### Setting the mean nearest-neighbour distance of Zr3TiO8 (I-42m) through the choice of biaxial strain in the (001) plane

The aim is the biaxial strain in the (001) plane that brings the mean nearest-neighbour distance of Zr3TiO8 (I-42m) to 1.9970 Å, within 0.0010 Å. Calculations with PET-MAD-S 1.6 in UPET 0.3.1 answer this. Runs exist for -0.8, 0, +0.8 and +1.6 % and for no other setting.

The first run, at +0.8 %, gives 1.9897 Å. The value so far is too low. Since stretching a crystal usually moves its atoms apart, the next setting is +1.6 %, which gives 1.9966 Å. The result matches the target of 1.9970 Å within tolerance, and no further runs are needed.